Calculations with TPSS (VASP) were run on one candidate after the other to find which of 13 crystals that contain magnesium has a band gap of 5.7 eV, with a tolerance of 0.1 eV. Before these calculations, the structures had been relaxed with PBE. For each candidate, the known mean atomic mass is given in the following table.

<table>
<tr><th>candidate</th><th>structure</th><th>mean atomic mass (u)</th></tr>
<tr><td>MgZn4O5</td><td>R3m</td><td>36.6</td></tr>
<tr><td>Mg2In3Ag3</td><td>P-6m2</td><td>89.6</td></tr>
<tr><td>MgSnO2</td><td>Imma</td><td>43.8</td></tr>
<tr><td>Mg2SeS</td><td>P-4m2</td><td>39.9</td></tr>
<tr><td>MgSO4</td><td>Cmcm</td><td>20.1</td></tr>
<tr><td>Mg2AsBr</td><td>R-3m</td><td>50.9</td></tr>
<tr><td>MgZn2Cd2Se5</td><td>C2/m</td><td>77.5</td></tr>
<tr><td>MgO</td><td>wurtzite</td><td>20.2</td></tr>
<tr><td>MgCdW2O8</td><td>P2</td><td>52.7</td></tr>
<tr><td>MgZnSeS</td><td>Pmm2</td><td>50.2</td></tr>
<tr><td>Mg2PCl</td><td>P3m1</td><td>28.8</td></tr>
<tr><td>MgCuW2O8</td><td>P2</td><td>48.6</td></tr>
<tr><td>Mg3ZnO4</td><td>C2/c</td><td>25.3</td></tr>
</table>

The choice of candidates was guided by earlier results for crystals that contain magnesium, in which those with a higher mean atomic mass mostly show a smaller band gap.

First in line is Mg2AsBr, yielding 0.9 eV. Since the value falls short, a candidate with a lower mean atomic mass comes next. That is MgSO4 (20.1 u), which gives 5.7 eV. Because this result lies within the tolerance, this crystal is the one sought, identified after two runs.